### TaAl3 (I4/mmm) with the pressure varied to match a required mean nearest-neighbour distance

Using PBE in ABINIT 10.8.3, we searched for the pressure at which the mean nearest-neighbour distance of TaAl3 (I4/mmm) equalled 2.70 Å within 0.01 Å. Calculations were limited to the settings 0, 4, 8 and 16 GPa.

Starting at 0 GPa, we found 2.73 Å. At this stage the value was too high. It is known that pressure usually brings the atoms closer together. The search therefore continued with 4 GPa, and the result was 2.70 Å. The result was close enough to 2.70 Å, within the tolerance, and the search stopped here.